**Which biaxial strain in the (110) plane gives NiReBi (half-Heusler) the volume per atom we want**

Goal: find the biaxial strain in the (110) plane at which the volume per atom of NiReBi (half-Heusler) is 18.41 Å³, give or take 0.02 Å³. The calculations are done with MACE-MPA-0 in MACE. The available settings are -1.2, 0, +1.2 and +2.4 %, and no others can be run.

The first result, at 0 %, is 18.36 Å³. So far the result is too low. The physics helps here: stretching a crystal usually gives it more volume. Following that, we go to +2.4 %, which gives 18.49 Å³. A linear estimate based on the last two runs lands at about +0.9 %. The run at the nearest setting, +1.2 %, gives 18.44 Å³. This search finishes without a setting inside the tolerance. The closest result is 18.44 Å³, from +1.2 %. The target of 18.41 Å³ falls between the results of the neighbouring settings 0 % and +1.2 %, and a straight-line estimate places it near +0.7 %.